The task here is to pick out, from 8 crystals of three elements, one with a mean nearest-neighbour distance of 1.76 Å to within 0.04 Å. The mean nearest-neighbour distance is calculated one crystal after another, using LDA in VASP.

The candidates, with their mean atomic mass, which is known already:

```
candidate          mean atomic mass (u)
Ga7InSb8 (P3m1)                      99
CeFe4P12 (Im-3)                      43
ScBN2 (P-62m)                        21
HfNi2Sb (Heusler)                   104
Nb2WMo3 (P3m1)                      110
HfTaSi4 (F222)                       79
YScN2 (P3m1)                         40
In3Ag2Au (Amm2)                     126
```

Guide for the choice: in earlier results for crystals of three elements, those with a higher mean atomic mass mostly also have a larger mean nearest-neighbour distance.

Nb2WMo3 goes first and comes out at 2.73 Å.

The result is above the target, so the next candidate should have a lower mean atomic mass. ScBN2 has 21 u and comes out at 1.62 Å.

A linear estimate from the two most recent results suggests a mean atomic mass of approximately 32 u. The nearest remaining candidate is YScN2, with 40 u, which yields 2.16 Å.

Nothing found after three runs. The goal was 1.76 Å, and the results point to a mean atomic mass somewhere between 21 u and 40 u. No candidate left to try sits in that range. The nearest value came from ScBN2, with 1.62 Å.